Finding a crystal with a target density of states near the Fermi level among crystals of space group P4/nmm

Which of 12 crystals of space group P4/nmm has a density of states near the Fermi level of 0.24 states/eV per atom, within 0.04 states/eV per atom? To answer this, we run LDA calculations in GPAW 26.7.0, one candidate at a time. For the geometry, we rely on a prior relaxation with PBE. The table below lists the known mean atomic mass of each candidate.

```
candidate  mean atomic mass (u)
BaTiGe                     85.9
BaHfGe                    129.5
FeSbAsS                    71.1
Cu2As                      67.3
BeInP                      51.6
ZrSiO                      45.1
FeBiAsS                    93.0
Bi                        209.0
ZrSnTe                    112.5
BaWGe                     131.3
BaMgGe                     78.1
ZrCuSiAs                   64.4
```

The choice follows a trend from earlier results. In crystals of space group P4/nmm, the density of states near the Fermi level is mostly higher when the mean atomic mass is higher.

For the first candidate, FeBiAsS, we obtain 0.69 states/eV per atom.

This is above the target, so we pick a crystal with a lower mean atomic mass next: ZrSiO, with a mean atomic mass of 45.1 u. It gives 0.19 states/eV per atom.

A straight line through the last two results places the target at a mean atomic mass of about 49.9 u. Of the remaining candidates, BeInP comes closest (51.6 u), and it gives 0.22 states/eV per atom.

This matches 0.24 states/eV per atom within the tolerance, so the search ends here after three runs.